This entry follows a search among 9 crystals of space group Pa-3 for a band gap of 1.39 eV, to within 0.05 eV. Each candidate was calculated in turn with LDA in GPAW. Be aware that the structures were not relaxed with the same method. The relaxation was done earlier with PBE.

We already know the mean atomic mass for all candidates, as shown below.

| candidate | mean atomic mass (u) |
|---|---|
| SnO2 | 50.2 |
| RhTe2 | 119.4 |
| GeO2 | 34.9 |
| GaSb | 95.7 |
| ZnSe2 | 74.4 |
| MnTe2 | 103.4 |
| MnS2 | 39.7 |
| HgSe2 | 119.5 |
| GaHO2 | 25.7 |

Earlier results for crystals of space group Pa-3 show that those with a higher mean atomic mass mostly have a smaller band gap. This guides the choice of the next candidate.

First in line is MnS2. Its band gap is 0.00 eV. Below the target, so the search turns to a lower mean atomic mass. For GaHO2, with a mean atomic mass of 25.7 u, the result is 2.26 eV. A straight line through the last two results puts the target at a mean atomic mass of about 31.1 u. Of the crystals left, GeO2 comes nearest (34.9 u), and it gives 0.55 eV. No match found. The guiding rule and the data gathered point to a mean atomic mass from 25.7 u to 34.9 u, and none of the remaining candidates has one in that interval. Closest so far: GeO2, with 0.55 eV.